At which thickness of a film with (10-10) faces does the density of states near the Fermi level of CrTe (NiAs type) reach 0.342 states/eV per atom, within 0.010 states/eV per atom? This is answered by calculations with PBEsol in GPAW. Calculations are available only at the following settings: 3.5, 7, 10.5 and 14 Å.

A first calculation at 10.5 Å returns 0.593 states/eV per atom. A second run at 14 Å is needed, as the value is too high and one point alone cannot show which way to go. It yields 0.628 states/eV per atom. The last step went the wrong way, so the next run is at 7 Å, on the other side. It gives 0.492 states/eV per atom. The last step was not yet far enough. The next setting, 3.5 Å, lies beyond it and gives 0.345 states/eV per atom. That is within the tolerance, and no further run is needed.

To close the protocol, the runs are listed below in the same order in which they were made.

| thickness (Å) | DOS within 0.2 eV of the Fermi level (states/eV per atom) |
|---|---|
| 10.5 | 0.593 |
| 14 | 0.628 |
| 7 | 0.492 |
| 3.5 | 0.345 |